**The biaxial strain in the (001) plane at which LaTaO4 (Cmc2_1) reaches a given volume per atom**

Target: a volume per atom of 13.64 Å³ for LaTaO4 (Cmc2_1), within 0.03 Å³. Variable: biaxial strain in the (001) plane. Method: PET-MAD-S 1.6 in UPET. Runs can be made only at -1.5, 0, +1.5 and +3 %. Settings in between cannot be run.

At -1.5 %, the first run gives 13.44 Å³. Because stretching a crystal usually gives it more volume and the current value is too low, the next setting to try is 0 %. This yields 13.63 Å³. That meets the tolerance, and the search stops after two runs.